Which share of Zr replaced by Ti brings the lattice parameter a of Zr2HfCN2 (I4mm) to 4.4779 Å? We accept results within 0.0100 Å. Each run is done with UPET at the PET-OMat-S level. Only the settings 0, 25, 50, 75 and 100 % are available for runs.

We start at 75 %. The result is 4.4570 Å. Too low so far. We do not yet know which way to move, so we test 100 %. This gives 4.3794 Å. The direction was wrong. The next run is at 50 %, on the other side, and it gives 4.5049 Å. 50 % and 75 % are neighbours among the available settings. Their results bracket the target of 4.4779 Å. Neither result is close enough. The better of the two is 75 %, which gives 4.4570 Å. On a straight line between them, the target would sit at about 64 %.